At which strain along [0001] under uniaxial stress does the volume per atom of Hg3Te2S (P3m1) come to 31.62 Å³, within 0.01 Å³? Calculations with PET-OMAD-S, carried out in UPET, are used to answer this. Runs are possible at -0.75, 0, +0.75 and +1.5 %, and at no intermediate or other setting.

The first run, at +0.75 %, gives 31.53 Å³. With the value too low, the choice of the next setting follows from physics: stretching a crystal usually gives it more volume. The run at +1.5 % gives 31.62 Å³. The target is thus met within the tolerance, and the search concludes after two runs.